Calculations with PBEsol in VASP 6.6.1 were performed for one candidate at a time, in order to identify among 14 crystals that contain nitrogen one whose bulk modulus is 306.65 GPa, within 8.00 GPa. The candidates are listed below together with their formation energy, as determined in earlier calculations.

| candidate | formation energy (eV/atom) |
|---|---|
| Al2AsN (P-4m2) | -0.61 |
| ScAlIn2N4 (R3m) | -0.71 |
| Al3In2BN6 (P1) | -0.88 |
| LuAlN2 (P4/mmm) | -1.41 |
| Zr2TaNbN4 (P-6m2) | -1.61 |
| CaMg2C3N6 (C2/m) | -0.77 |
| MgGaN (P4/nmm) | -0.57 |
| TaN (WC type) | -1.36 |
| Hf2TaC2N (P3m1) | -1.19 |
| Y3MgN (Pm-3m) | -0.80 |
| Al4PN3 (P-43m) | -1.00 |
| ZrHf2C2N (P3m1) | -1.38 |
| Ga2PN (P-4m2) | -0.28 |
| MoN (wurtzite) | -0.32 |

Among crystals that contain nitrogen, a higher formation energy has been found in earlier results to go mostly with a lower bulk modulus, and the choice of candidates was guided accordingly.

A value of 197.02 GPa was obtained for the first candidate, Al3In2BN6. A crystal with a lower formation energy was needed after this low value, and ZrHf2C2N, at -1.38 eV/atom, was calculated, giving 258.77 GPa. As the value fell short of the target, Zr2TaNbN4, whose formation energy is lower at -1.61 eV/atom, was calculated next and gave 304.30 GPa. With this, the sought crystal was found after three runs in total.